# ZnHgSe2 (P3m1): determination of the strain along [0001] under uniaxial stress that yields a target uniaxial stress

It is to be determined at which strain along [0001] under uniaxial stress the uniaxial stress of ZnHgSe2 (P3m1) reaches -0.709 GPa, within 0.100 GPa. This is answered by calculations with SevenNet-l3i5 in SevenNet. The available settings are limited to -2, -1, +1 and +2 %, and no runs are possible at other values.

At -2 %, a value of -1.368 GPa is obtained in the first run. The next setting is -1 %, since the value so far is too low and more stretching needs more tensile stress. The run with -1 % returns -0.691 GPa. The target is thereby met within the tolerance, so no further runs are made.